## Screening of films that contain arsenic by ionisation energy

Which of 8 films that contain arsenic has an ionisation energy of 9.1 eV, within 0.1 eV? The ionisation energy is calculated with PBEsol in SIESTA for one candidate at a time. All calculations start from structures relaxed beforehand with r2SCAN. The table below lists the band gap of every candidate, taken from earlier calculations.

<table>
<tr><th>candidate</th><th>crystal structure</th><th>film</th><th>band gap (eV)</th></tr>
<tr><td>KAsF6(11-20)</td><td>R-3</td><td>3.7 Å</td><td>5.79</td></tr>
<tr><td>Al3AsPN(010)</td><td>Imm2</td><td>3.7 Å</td><td>1.31</td></tr>
<tr><td>Tl3AsSe3(11-20)</td><td>R3m</td><td>14.7 Å</td><td>1.06</td></tr>
<tr><td>AlAs(110)</td><td>zinc blende</td><td>12.1 Å</td><td>1.01</td></tr>
<tr><td>In3AsPN(11-20)</td><td>P3m1</td><td>6.0 Å</td><td>0.46</td></tr>
<tr><td>Ga2In3Sb2As3(11-20)</td><td>R3m</td><td>4.3 Å</td><td>1.44</td></tr>
<tr><td>In3AsP2(11-20)</td><td>P3m1</td><td>8.4 Å</td><td>1.26</td></tr>
<tr><td>Al3GaBiAs3(11-20)</td><td>R3m</td><td>10.3 Å</td><td>0.38</td></tr>
</table>

Earlier results for films that contain arsenic show that those with a larger band gap mostly have a higher ionisation energy. This guides the choice of candidates.

1. The first candidate is Tl3AsSe3(11-20), with an ionisation energy of 4.5 eV.
2. Too low a value calls for a larger band gap, so Ga2In3Sb2As3(11-20) (1.44 eV) follows. It gives 5.0 eV.
3. The result lies below the target. The search therefore moves to KAsF6(11-20), whose band gap is larger at 5.79 eV, and obtains 9.1 eV.

The crystal therefore meets the requirement, and no further candidate is examined.